# Screening crystals that contain calcium for a target minimum direct gap

Calculations with r2SCAN+D3(BJ) in VASP are run on 11 crystals that contain calcium in turn. The aim is a minimum direct gap of 0.9 eV. The tolerance is 0.2 eV.

The table below gives the known formation energy of each candidate. The values are taken from earlier calculations.

| candidate | structure | formation energy (eV/atom) |
|---|---|---|
| Na2CaH2Cl2 | P4/mmm | -1.301 |
| Ca4CI4 | I4/mmm | -1.276 |
| Ca2AuP | Heusler | -1.057 |
| K2CaH2Br2 | P4/mmm | -1.391 |
| CaMg2Cl6 | C2/m | -2.372 |
| Ca2Si | antifluorite | -0.541 |
| Cs2CaH2Cl2 | P4/mmm | -1.498 |
| CaMg2Bi2 | P-3m1 | -0.679 |
| CaPbF4 | P4/nmm | -3.249 |
| Rb2CaH2Cl2 | P4/mmm | -1.491 |
| SrCaBr4 | P4/nmm | -2.320 |

The choice of candidates is guided by earlier results for crystals that contain calcium. In these, the minimum direct gap is mostly smaller when the formation energy is higher. The search starts with Cs2CaH2Cl2. The result is 4.4 eV. Since the value is too high, the next crystal needs a higher formation energy. CaMg2Bi2 has a formation energy of -0.679 eV/atom. Its calculated value is 1.2 eV. A linear estimate from the last two results points to a formation energy of about -0.602 eV/atom. The closest remaining candidate is Ca2Si, with -0.541 eV/atom. Its result is 0.8 eV. The sought crystal has been found. No further candidates are checked.